# Target density of Al2Cu (I4/mcm): determination of the pressure

The pressure is sought at which Al2Cu (I4/mcm) has a density of 4.49 g/cm³ within 0.01 g/cm³. Each run is a PBEsol calculation in VASP 6.6.1. Runs can be performed at 0, 1.5, 3 and 6 GPa and at no other setting.

The first run, at 6 GPa, gives 4.72 g/cm³.

With the value too high and given that pressure raises the density, the next run uses 3 GPa. It gives 4.61 g/cm³.

A straight line through the last two runs reaches the target at about -0.3 GPa. The nearest available setting, 0 GPa, gives 4.49 g/cm³.

The result is within the tolerance, so the search stops here, after three runs.